The target is a volume per atom of 16.540 Å³ for In2Pt8Te (P4/mmm), within 0.020 Å³. The corresponding biaxial strain in the (001) plane is located by a sequence of PBEsol calculations in VASP. Only the settings -4.5, -3, -1.5 and 0 % are accessible to the calculations.

Starting at 0 %, the calculation returns 16.847 Å³. The current value is too high. It is known that stretching a crystal usually gives it more volume. The search therefore moves to −1.5 %, which yields 16.696 Å³. A linear estimate from the last two runs gives about −3.0 %. Since −3 % is the nearest available setting, it is used next, yielding 16.538 Å³. With this result inside the tolerance, the search ends.

The table below lists every run from the preceding description, ordered by time of execution.

| strain (%) | volume per atom (Å³) |
|---|---|
| 0 | 16.847 |
| −1.5 | 16.696 |
| −3 | 16.538 |